At which pressure does the mean nearest-neighbour distance of MgGeN2 (R3m) hit 1.83 Å, within 0.01 Å? We find out by running PBEsol calculations in VASP 6.6.1. We can run the calculations at 0, 5, 10 and 15 GPa and at no other settings.

The first run, at 0 GPa, gives 1.88 Å. So far the result is too high. We know that pressure usually brings the atoms closer together, so that points to 5 GPa as the next setting. It gives 1.86 Å. We are heading the right way, just not far enough yet. At 10 GPa the result is 1.85 Å. That moved toward the target but fell short, so we push on to 15 GPa and get 1.83 Å. That result is within the tolerance, which wraps up the search after four runs.